In this example, the question is which of 13 crystals that contain bromine has a maximum zone-centre phonon frequency without LO shift of 237.30 cm⁻¹, within 20.00 cm⁻¹. We calculate the maximum zone-centre phonon frequency without LO shift for one candidate at a time, using MACE-MPA-0 in MACE 0.3.16. Since the volume per atom of each candidate was calculated earlier, we can list it right away:

```json
[
  {"candidate": "CsPbBr3", "structure": "cubic perovskite", "volume per atom (Å³)": 43.48},
  {"candidate": "NaSr2BrO6", "structure": "Fm-3m", "volume per atom (Å³)": 12.81},
  {"candidate": "Tl2BrCl", "structure": "P4/mmm", "volume per atom (Å³)": 31.70},
  {"candidate": "CsLuBr2Cl2", "structure": "R3m", "volume per atom (Å³)": 34.17},
  {"candidate": "Mg2BiBr", "structure": "R-3m", "volume per atom (Å³)": 27.85},
  {"candidate": "KScPBr", "structure": "R3m", "volume per atom (Å³)": 27.50},
  {"candidate": "CsScPBr", "structure": "R3m", "volume per atom (Å³)": 30.86},
  {"candidate": "NaScPBr", "structure": "R3m", "volume per atom (Å³)": 24.16},
  {"candidate": "RbScPBr", "structure": "R3m", "volume per atom (Å³)": 28.41},
  {"candidate": "Cs2InAuBr6", "structure": "Pmn2_1", "volume per atom (Å³)": 37.62},
  {"candidate": "CsIBr2", "structure": "R-3m", "volume per atom (Å³)": 42.77},
  {"candidate": "KBa2BrO6", "structure": "Fm-3m", "volume per atom (Å³)": 15.46},
  {"candidate": "RbBr", "structure": "CsCl type", "volume per atom (Å³)": 36.73}
]
```

Among crystals that contain bromine, those with a larger volume per atom have mostly shown a lower maximum zone-centre phonon frequency without LO shift in earlier results. That rule guides the choice here. To start, we calculate CsPbBr3 and obtain 79.55 cm⁻¹. Because the result is too low, we choose RbBr, whose volume per atom of 36.73 Å³ is smaller. Its result is 65.58 cm⁻¹. Contrary to expectation, RbBr moved the result away from the target. The volume per atom alone does not decide the outcome, and the search goes on. Because the result is too low, we choose RbScPBr, whose volume per atom of 28.41 Å³ is smaller. Its result is 279.03 cm⁻¹. Using a straight line through the two latest results, the estimate is a volume per atom of about 30.04 Å³. Of the candidates left, CsScPBr (30.86 Å³) is closest, and its result is 265.16 cm⁻¹. Next, we draw a straight line through the last two results. It meets the target near a volume per atom of 35.78 Å³, so we take CsLuBr2Cl2, the closest remaining candidate at 34.17 Å³, and get 235.11 cm⁻¹. This crystal matches the target, which ends the search after five runs.